**Selecting one of the crystals that contain tantalum by its elastic constant C11**

The question is which of 13 crystals that contain tantalum has an elastic constant C11 of 533 GPa, within 20 GPa. I calculate the elastic constant C11 with PET-MAD-S 1.6 in UPET 0.3.1, one candidate at a time.

For each candidate, the formation energy is known from earlier calculations:

| candidate | formation energy (eV/atom) |
|---|---|
| Ti6Ta (I4/mmm) | 0.1082 |
| TaNbC (P31m) | -0.6587 |
| TaAl5 (P-3m1) | -0.0394 |
| TaW6 (I4/mmm) | -0.0365 |
| TiTa2Si2 (P4/mbm) | -0.7183 |
| TaNbGe2 (P-6m2) | 0.2344 |
| TaSiC2 (R3m) | -0.0551 |
| Ta2Nb3N5 (P-6m2) | -1.3663 |
| TaSi4Ge4C (R3m) | 0.3321 |
| TaC (zinc blende) | -0.2389 |
| HfTa2CN2 (P3m1) | -1.1781 |
| TaSiC2 (P-4m2) | -0.0069 |
| TaNb2V3N6 (P-6) | -1.2265 |

Earlier results for crystals that contain tantalum show that those with a higher formation energy mostly have a lower elastic constant C11. This relation guides the choice among the candidates. Starting with TiTa2Si2, I obtain an elastic constant C11 of 338 GPa. That is too low, so the next candidate should have a lower formation energy. I chose Ta2Nb3N5, whose formation energy is -1.3663 eV/atom. It gives 535 GPa. That is within tolerance of the target, so this is the crystal the search was for.